**Search over strain along [001] under uniaxial stress for a target minimum direct gap in NaSi (C2/c)**

For NaSi (C2/c), the strain along [001] under uniaxial stress is adjusted until the minimum direct gap comes to 1.211 eV, within 0.004 eV. The minimum direct gap is calculated with PBEsol in SIESTA. Runs are available only at -2, -1, 0, +1 and +2 %.

The first setting is -2 %. It gives 1.235 eV. The starting setting was the most extreme one available. Its value exceeded the target. Settings on the far side do not exist, so the search moved the other way. With 0 %, the value is 1.200 eV. The last two runs, joined by a straight line, point to about -0.6 %. The next run is at -1 %, the nearest setting. It gives 1.220 eV. The result for -1 % lies on one side of 1.211 eV, and the result for 0 % lies on the other. No setting lies between -1 % and 0 %. Neither result is close enough. The nearer result belongs to -1 % and is 1.220 eV. A linear estimate for the target setting is about -0.6 %.